Finding the strain along [001] under uniaxial stress that gives SiGe2Sn (I-42d) the right volume per atom

Calculations with PET-MAD-S 1.6 in UPET are used to track down the strain along [001] under uniaxial stress at which the volume per atom of SiGe2Sn (I-42d) comes to 24.646 Å³, allowing a margin of 0.010 Å³. Runs are available at -1, 0, +1 and +2 % and at no other settings.

The first run, at 0 %, gives 24.734 Å³.

So far the result is too high. Physics offers a guide here: stretching a crystal usually gives it more volume. Following that hint, the next run uses -1 % and yields 24.640 Å³.

That falls inside the tolerance, which brings the search to a close.

Judging by interpolation between the runs, exactly 24.646 Å³ lies at around -0.94 %.